Question: at which pressure does the lattice parameter a of FeCo (CsCl type) reach 2.840 Å, within 0.003 Å? Calculations with PBE in VASP answer it. Runs are possible only at 0, 5, 10 and 15 GPa.

Starting at 5 GPa, the calculation returns 2.819 Å. The value so far is too low. Since pressure usually shortens the lattice parameters, the next run uses 0 GPa. It gives 2.841 Å. With this result inside the tolerance, the search ends. It takes two runs in all. To reach 2.840 Å exactly, interpolation suggests a setting of about 0.23 GPa.